**Identifying, among films that contain phosphorus, a crystal with a given ionisation energy**

Which of 12 films that contain phosphorus comes to an ionisation energy of 5.5 eV, within 0.1 eV, was determined through successive PBE+D3 calculations in CP2K, one candidate per run. All calculations start from geometries that had been relaxed with PBE.

The candidates and their band gap, as known from earlier calculations, are set out below.

| candidate | crystal structure | film | band gap (eV) |
|---|---|---|---|
| CaGa2P2(11-20) | P6_3/mmc | 3.9 Å | 0.67 |
| Ga2In2AsP3(11-20) | R3m | 10.2 Å | 1.00 |
| AlPO4(001) | P2_1 | 4.5 Å | 5.52 |
| Al3Ga3Sb3As2P(10-10) | P31m | 12.5 Å | 0.65 |
| K3P(0001) | P6_3/mmc | 15.2 Å | 0.25 |
| GaInSbP(11-20) | R3m | 6.4 Å | 0.23 |
| GaIn4As3P2(100) | Imm2 | 6.4 Å | 0.46 |
| In2PN(11-20) | P3m1 | 3.9 Å | 1.55 |
| Al3Ga2As2P3(11-20) | R3m | 7.9 Å | 1.28 |
| K4ZnP2(11-20) | R-3m | 14.2 Å | 0.42 |
| AgPS3(110) | C2/m | 5.7 Å | 1.57 |
| Ga5SbAs2P2(11-20) | R3m | 6.1 Å | 0.37 |

For films that contain phosphorus, earlier calculations indicate that the ionisation energy is mostly higher where the band gap is larger. The search made use of this.

Starting with Ga2In2AsP3(11-20), the calculation gives an ionisation energy of 5.1 eV.

Since the value falls short of the target, the next candidate is Al3Ga2As2P3(11-20), whose band gap is larger at 1.28 eV. Its result is 5.5 eV.

Its result meets the target of 5.5 eV within the tolerance, which identifies it as the crystal sought.